Finding the biaxial strain in the (0001) plane that sets the mean nearest-neighbour distance of Ca2AlCd2As (P-6)

This search determines the biaxial strain in the (0001) plane that brings the mean nearest-neighbour distance of Ca2AlCd2As (P-6) to 2.887 Å (tolerance 0.001 Å). Each run is a PBEsol calculation in VASP 6.6.1. Runs are available only at -1, -0.5, 0, +0.5 and +1 %.

The first run, at 0 %, gives 2.873 Å.

The current value is too low, and stretching a crystal usually moves its atoms apart. This points to +0.5 % as the next setting. It gives 2.880 Å.

From the last two runs, a straight line places the target at roughly +1.00 %, so the nearest available setting, +1 %, is run next and gives 2.886 Å.

This meets the target of 2.887 Å within the allowed deviation. No further runs are needed.